Among 12 crystals of space group P-6m2, I searched for a band gap of 1.94 eV within 0.10 eV, running HSE06 in VASP for one candidate at a time. Before these calculations, all crystal structures were relaxed with PBEsol.

Mean atomic mass is available for all candidates beforehand:

```
candidate   mean atomic mass (u)
CaCdAsBr                    76.8
Sc5GaN6                     31.5
TaNb4P5                     70.7
AlGaIn2S6                   51.9
Sc2ZnGeO6                   32.4
MgZnO2                      30.4
Sc2ZnSnO6                   37.0
NaSr2AsCl2                  57.3
Sc2GaInS6                   46.7
Sn2SbI                     121.5
AlGaIn2Se6                  80.0
ScGaCu2O4                   38.2
```

Previous results for crystals of space group P-6m2 say that a higher mean atomic mass mostly means a smaller band gap, at least within this group. The search relies on that.

The first run, for TaNb4P5, gives 0.00 eV.

The result is too low. MgZnO2, whose mean atomic mass is 30.4 u and so lower, gives 2.95 eV.

Fitting a line through the last two results gives a mean atomic mass of roughly 44.2 u. Of the remaining crystals, Sc2GaInS6 comes closest with 46.7 u, and gives 1.23 eV.

A linear estimate through the last two runs gives about 40.0 u in mean atomic mass. The closest candidate not yet run is ScGaCu2O4, at 38.2 u. It gives 2.44 eV.

Nothing found. Going by the data collected and the rule the search follows, the window for mean atomic mass is 38.2 u to 46.7 u, and no remaining candidate sits inside it. The nearest value came from ScGaCu2O4: 2.44 eV.